The pressure at which the density of Cu3AsP (P-6m2) reaches 5.937 g/cm³, within 0.020 g/cm³, is sought by calculations with PBEsol in GPAW. Calculations are available for 0, 2, 4 and 8 GPa only.

Starting at 8 GPa, a value of 6.240 g/cm³ is obtained. The result is too high, and pressure raises the density. The next setting is therefore 2 GPa, for which 5.936 g/cm³ is obtained. The target is thus met within the tolerance after two runs. An interpolation between the runs gives about 2.02 GPa as the setting for exactly 5.937 g/cm³.